Target: a band gap of 2.01 eV ± 0.06 eV, among 11 crystals that contain nitrogen. Each band gap is calculated individually with r2SCAN in VASP. Before these calculations, all structures had been relaxed with PBEsol.

For all candidates, the mean atomic mass is known in advance:

\begin{tabular}{lr}
\hline
candidate & mean atomic mass (u) \\
\hline
Zn3SiGe2N6 (C2/m) & 38 \\
ScN (P6\_3/mmc) & 29 \\
Hf5N5O2 (C2/m) & 83 \\
Sc2B3N5 (R3m) & 19 \\
ScGaN2 (P-3m1) & 36 \\
HfTiN (Cmmm) & 80 \\
Ti2CN (P4/mmm) & 30 \\
HfTiN2 (P4/nmm) & 64 \\
YSc2InN4 (I-4m2) & 44 \\
Zr2TiN (P6\_3/mmc) & 61 \\
AlIn3N4 (Pm) & 53 \\
\hline
\end{tabular}

Among crystals that contain nitrogen, a higher mean atomic mass has mostly gone with a smaller band gap in earlier results. The search uses this to pick candidates.

1. First, AlIn3N4 is calculated, giving a band gap of 0.76 eV.
2. Since the value is too low, we choose Sc2B3N5, whose mean atomic mass is lower at 19 u. The result is 2.01 eV.

This crystal matches the target of 2.01 eV, and the search ends after two runs.